We search 10 crystals that contain rhodium for one with a heat capacity at 300 K of 23.30 J/(K·mol of atoms), within 0.08 J/(K·mol of atoms), computing candidates one by one with PET-OMAD-S in UPET. From earlier calculations, the mean nearest-neighbour distance of every candidate is already known:

| candidate | structure | mean nearest-neighbour distance (Å) |
|---|---|---|
| LiGa2Rh | Heusler | 2.5912 |
| HfRh3 | Cu3Au type | 2.7507 |
| LaRh3B | Pm-3m | 2.2943 |
| Al2NiRh | P4/mmm | 2.5352 |
| BaRh2P2 | I4/mmm | 2.5356 |
| RhRu | P-3m1 | 2.6167 |
| RhTe | NiAs type | 2.7152 |
| CuRh | P4/mmm | 2.6066 |
| Al2CuRh | P4/mmm | 2.5642 |
| Be2AlRh3 | P-3m1 | 2.4189 |

The choice is guided by earlier results for crystals that contain rhodium: where the mean nearest-neighbour distance is larger, the heat capacity at 300 K is mostly higher as well.

The first candidate is Be2AlRh3, with a heat capacity at 300 K of 21.67 J/(K·mol of atoms).

Since the result falls short, the next pick has a larger mean nearest-neighbour distance: CuRh at 2.6066 Å, yielding 24.57 J/(K·mol of atoms).

A linear estimate based on the last two results gives a mean nearest-neighbour distance of about 2.5244 Å. Of the remaining crystals, Al2NiRh is closest at 2.5352 Å, and its result is 22.84 J/(K·mol of atoms).

The linear estimate from the last two results is a mean nearest-neighbour distance of about 2.5542 Å. Al2CuRh, with 2.5642 Å, is nearest among those left and gives 23.33 J/(K·mol of atoms).

This crystal is the one sought, so the search ends after four runs.